### Setting the band gap of GaInP2 (Cm) by strain along [100] under uniaxial stress

At which strain along [100] under uniaxial stress does the band gap of GaInP2 (Cm) reach 0.77 eV, within 0.01 eV? PBE calculations in VASP answer this. The accessible settings are limited to -0.75, 0, +0.75 and +1.5 %.

Starting at 0 %, the value is 0.73 eV.

Below the target, and with one run the way to go is unclear. The run at +0.75 % gives 0.69 eV.

A straight line through the last two runs reaches the target at about -0.75 %. The nearest available setting, -0.75 %, gives 0.77 eV.

With 0.77 eV at -0.75 %, the target is met after three runs.